**Finding which of the crystals of space group Pm that contain sulfur reach a wanted density**

Here 8 crystals of space group Pm that contain sulfur are screened for a density of 6.02 g/cm³, within 0.20 g/cm³. The density of each candidate is computed separately with PET-OMat-S in UPET 0.3.1.

Each candidate's mean atomic mass is already available. The values are given below.

| candidate | mean atomic mass (u) |
|---|---|
| Cd4SeS3 | 78 |
| MgZn3S4 | 44 |
| MgHg3S4 | 94 |
| Hg4SeS3 | 122 |
| Ge3PbTe2SeS | 99 |
| Pb6Te2Se3S | 147 |
| Al4Te2SeS | 59 |
| MgCd3S4 | 61 |

Earlier results for crystals of space group Pm that contain sulfur point to a relation between mean atomic mass and density. A higher mean atomic mass mostly comes with a higher density. The search is guided by this relation.

The first calculation is for MgZn3S4. It yields a density of 3.46 g/cm³.

Since the result is too low, MgHg3S4 is chosen next for its higher mean atomic mass of 94 u. It yields 6.03 g/cm³.

With this result, the target of 6.02 g/cm³ is met within the tolerance. The crystal sought has thus been found.